# Search over biaxial strain in the (100) plane for the maximum zone-centre phonon frequency without LO shift of Mg3BN3 (P4/mmm)

Target: maximum zone-centre phonon frequency without LO shift of Mg3BN3 (P4/mmm) at 1734 cm⁻¹ ± 1 cm⁻¹. Variable: biaxial strain in the (100) plane. Method SOGGA11, program VASP. Runs are available only at -0.75, 0, +0.75 and +1.5 %.

Initial setting 0 %, result 1745 cm⁻¹. To see which way to go from a value that is too high, run at +1.5 %. It gives 1724 cm⁻¹. A line through the last two results gives about +0.79 %. Nearest setting is +0.75 %, result 1734 cm⁻¹. The result is close enough to 1734 cm⁻¹. Search ends.